Selecting from crystals of space group Cm by effective hole mass

This section searches 14 crystals of space group Cm for an effective hole mass of 1.08 mₑ, within 0.07 mₑ. Each candidate is calculated in turn with GLLB-SC in GPAW 26.7.0. These calculations start from structures relaxed with rev-vdW-DF2.

The band gap of each candidate is known from earlier calculations. The table lists these values.

| candidate | band gap (eV) |
|---|---|
| Ge8TeSe3S4 | 1.1 |
| Ge2BiSb3S8 | 0.4 |
| WTeS | 1.4 |
| Sn3PbO4 | 2.6 |
| Ge4TeSeS2 | 1.3 |
| Al2B3PN4 | 0.8 |
| MgGeSn2O4 | 3.1 |
| CdGeSn2O4 | 1.9 |
| Mo4Te7S | 0.9 |
| Sn2BiSb3Te8 | 0.4 |
| BiSbSe2S | 0.9 |
| Ge2BiSb3Se8 | 0.5 |
| Ge8Te3SeS4 | 0.8 |
| Ge4TeSe2S | 1.1 |

Among crystals of space group Cm, a larger band gap mostly goes with a larger effective hole mass. The search uses this to pick candidates.

Ge8TeSe3S4 is calculated first. It gives 0.33 mₑ. This result is too low. A crystal with a larger band gap is therefore next. This is WTeS, with a band gap of 1.4 eV. It gives 1.11 mₑ. The result matches the target of 1.08 mₑ within the tolerance. The search ends with this crystal.